Goal: the strain along [11-20] under uniaxial stress at which KBe2BO3F2 (R32) has a uniaxial stress of -1.7 GPa, within 0.3 GPa. Calculations with PET-OMat-S in UPET 0.3.1. Only -1.6, -0.8, +0.8 and +1.6 % are available as settings.

The first setting, +1.6 %, gives 2.9 GPa.

The result so far is too high, and more stretching needs more tensile stress. -0.8 % is therefore next and gives -1.6 GPa. This is within tolerance, and the search ends after two runs.